Problem: at which pressure does the lattice parameter b of AlGa2P3 (Cm) reach 3.8388 Å, within 0.0020 Å? Calculations with CHGNet 0.3.0 in the chgnet package answer this. Only the following settings are available for calculation: 0, 1, 2, 3 and 4 GPa.

At 0 GPa, the first run yields 3.8885 Å. The last result is too high, and pressure usually shortens the lattice parameters. Accordingly, 1 GPa is tried next. It yields 3.8744 Å. Not yet far enough. Continuing to 2 GPa yields 3.8626 Å. The linear estimate from the last two runs is about 4.0 GPa. The next run is at the nearest setting, 4 GPa, and gives 3.8399 Å. This meets the target 3.8388 Å within the tolerance. The search ends, having taken four runs.